## Finding the strain along [001] under uniaxial stress that gives GaAlN2 (P-4m2) a chosen minimum direct gap

For GaAlN2 (P-4m2), the task is to find the strain along [001] under uniaxial stress at which the minimum direct gap equals 2.872 eV to within 0.005 eV. The runs below are PBEsol calculations done in VASP. You may choose only among -3, -2, -1 and 0 %, since no other settings can be run.

The search begins with a run at 0 %, which gives 2.799 eV.

The first run was made at an extreme setting, and the result was below the target. This leaves settings on one side only. We therefore try −1 % next and obtain 2.836 eV.

The last two runs define a straight line, which crosses the target at about −2.0 %. At −2 %, the nearest available setting, the result is 2.871 eV.

Since this is close enough to 2.872 eV, the search is complete.

The runs discussed above are gathered in the following table, listed in the order they were carried out.

| strain (%) | minimum direct gap (eV) |
|---|---|
| 0 | 2.799 |
| −1 | 2.836 |
| −2 | 2.871 |